In this exercise we look for the thickness of a film with (11-20) faces at which GaAlP2 (P3m1) has an ionisation energy of 5.766 eV, within 0.010 eV. The calculations are done with LDA in the unnamed plane-wave code. We are restricted to the settings 3.8, 5.7, 7.6 and 9.6 Å, and no other runs can be performed.

The first run, at 5.7 Å, gives 5.890 eV. That lies too high, but with only one result we cannot yet tell which way to move. A second run at 7.6 Å gives 5.848 eV.

Since the last step helped but fell short, we go on to 9.6 Å, which gives 5.773 eV. At 9.6 Å we obtain 5.773 eV, within the tolerance of the target, and the search is complete after three runs.